# Finding a crystal with a given elastic constant C11 among elemental crystals

Goal: one of 16 elemental crystals with an elastic constant C11 of 1000 GPa, within 10 GPa. Candidates are calculated singly with PET-MAD-S 1.6 in UPET 0.3.1.

Earlier calculations provide the volume per atom for all candidates, as follows.

```json
[
  {"candidate": "Ge", "structure": "P4_32_12", "volume per atom (Å³)": 20.8},
  {"candidate": "Si", "structure": "R-3", "volume per atom (Å³)": 18.2},
  {"candidate": "Ti", "structure": "P6/mmm", "volume per atom (Å³)": 17.1},
  {"candidate": "Cd", "structure": "fcc", "volume per atom (Å³)": 21.3},
  {"candidate": "Ag", "structure": "fcc", "volume per atom (Å³)": 17.5},
  {"candidate": "Se", "structure": "Pm-3m", "volume per atom (Å³)": 22.3},
  {"candidate": "S", "structure": "P3_121", "volume per atom (Å³)": 27.6},
  {"candidate": "Te", "structure": "Pm-3m", "volume per atom (Å³)": 32.4},
  {"candidate": "Al", "structure": "fcc", "volume per atom (Å³)": 15.9},
  {"candidate": "As", "structure": "Pm-3m", "volume per atom (Å³)": 20.0},
  {"candidate": "Pd", "structure": "hcp", "volume per atom (Å³)": 15.0},
  {"candidate": "C", "structure": "diamond", "volume per atom (Å³)": 5.6},
  {"candidate": "Rb", "structure": "bcc", "volume per atom (Å³)": 93.7},
  {"candidate": "Pd", "structure": "fcc", "volume per atom (Å³)": 14.9},
  {"candidate": "Ta", "structure": "P6/mmm", "volume per atom (Å³)": 18.2},
  {"candidate": "Mg", "structure": "fcc", "volume per atom (Å³)": 22.9}
]
```

For elemental crystals, earlier results link a larger volume per atom to a lower value of elastic constant C11 in most cases. I pick candidates with this in mind.

My first run is for Rb, and the result is 3 GPa. The result is below the target. Next is C, with a smaller volume per atom of 5.6 Å³, which gives 1001 GPa. This crystal meets the target, and I end the search.